Using the chgnet package and CHGNet 0.3.0, the density of 9 crystals that contain silicon is calculated one candidate at a time until a value of 2.020 g/cm³ within 0.300 g/cm³ is found. For every candidate, the mean atomic mass is available in advance, as listed here.

| candidate | mean atomic mass (u) |
|---|---|
| EuSi2 (I4_1/amd) | 69.4 |
| WMo3Si8 (Immm) | 58.0 |
| Mg2Si (antifluorite) | 25.6 |
| Y2Re4SiGeC2 (Amm2) | 104.7 |
| Mn2SiGe (P2_1) | 52.6 |
| Zr2Si (I4/mcm) | 70.2 |
| Si7C (P-43m) | 26.1 |
| NiPtSi2 (Pmc2_1) | 77.5 |
| VSi2 (I4/mmm) | 35.7 |

A trend is known from earlier results for crystals that contain silicon: a higher mean atomic mass mostly goes with a higher density. It is applied here to guide the choice. The search starts with Y2Re4SiGeC2, which gives 10.839 g/cm³. With the result too high, Mg2Si is calculated next, as its mean atomic mass of 25.6 u is lower. The value obtained is 1.978 g/cm³. This is the crystal that was looked for. The search is concluded after two runs.